Determination of the strain along [001] under uniaxial stress that gives Sn5Te4S (I4/mmm) a specified volume per atom

Calculations with PBE in VASP 6.6.1 are used to find the strain along [001] under uniaxial stress at which the volume per atom of Sn5Te4S (I4/mmm) comes to 31.00 Å³, to within 0.04 Å³. Calculations are available only at -1.5, -0.75, 0, +0.75 and +1.5 %.

Starting at 0 %, the calculation gives 31.41 Å³.

Because stretching a crystal usually gives it more volume, a value that is too high points to −0.75 % as the next setting. This run gives 31.20 Å³.

The last two results, joined by a straight line, point to about −1.46 %. The nearest available setting is used, at −1.5 %, and gives 31.00 Å³.

This lies within the tolerance, and no further runs are required.